Calculations with PBE in GPAW, one candidate at a time, are to find which of 15 crystals that contain zirconium has a density of states near the Fermi level of 0.64 states/eV per atom within 0.02 states/eV per atom.

For each candidate the mean nearest-neighbour distance is known from earlier calculations and appears in the following table.

| candidate | structure | mean nearest-neighbour distance (Å) |
|---|---|---|
| ZrS | P4/nmm | 2.615 |
| Zr2WC3 | I4/mmm | 2.225 |
| ZrTaCN | P3m1 | 2.242 |
| ZrSi2 | Cmcm | 2.584 |
| ZrTaSi2 | Pmm2 | 2.670 |
| ZrRu3Si2Ge2 | Pm | 2.486 |
| ZrNbPb2O6 | Fm-3m | 2.209 |
| Zr7Nb2 | P-6m2 | 2.929 |
| ZrCr3B2 | P6/mmm | 2.294 |
| ZrHfN | Cmmm | 2.251 |
| ZrNbN2 | P4/mmm | 2.246 |
| ZrHfCN | P3m1 | 2.306 |
| MgZr4GeC2 | P-6m2 | 2.500 |
| Sr2ZrNbO6 | C2/m | 2.149 |
| Zr2NbN3 | P-6m2 | 2.267 |

Among crystals that contain zirconium, a larger mean nearest-neighbour distance has mostly come with a higher density of states near the Fermi level in earlier results, which guides the selection.

The calculation for ZrTaCN, taken first, yields 0.22 states/eV per atom. Since the result is too low, ZrS is taken next, with its larger mean nearest-neighbour distance of 2.615 Å. It gives 0.62 states/eV per atom. This is the crystal in question, and no further candidates need be examined.